At what biaxial strain in the (110) plane does the in-plane stress of SiGeO4 (I-4) come to 0.59 GPa, within 0.10 GPa? The runs below, done with PET-OMat-S in UPET 0.3.1, answer this. Keep in mind that we can run it at -1.5, -0.75, +0.75 and +1.5 %, and at no other setting.

The first run, at -1.5 %, gave -1.11 GPa. The value so far is too low. Since more stretching needs more tensile stress, the next setting belongs on the side that corrects this, so I tried -0.75 %, which gives -0.57 GPa.

A linear estimate from the last two runs gives about +0.86 %. The next run was therefore at +0.75 %, the nearest available setting, with a result of 0.60 GPa. With 0.60 GPa at +0.75 %, the target is met. In all, this took three runs.